This search uses r2SCAN in GPAW to find out at which pressure the change in volume per atom of Ba2CuAuAs2 (P-6m2) comes to -8.567 %, within 0.400 %. The available settings are limited to 2, 4, 6 and 8 GPa.

The search opens with a run at 8 GPa. The result is -10.645 %. Run one used an extreme setting, and its value was too low. That leaves settings on one side only, and 6 GPa comes next, giving -8.495 %. After two runs, the target is met at 6 GPa, where the result is -8.495 %. An interpolation between the runs puts the exact value of -8.567 % at about 6.07 GPa.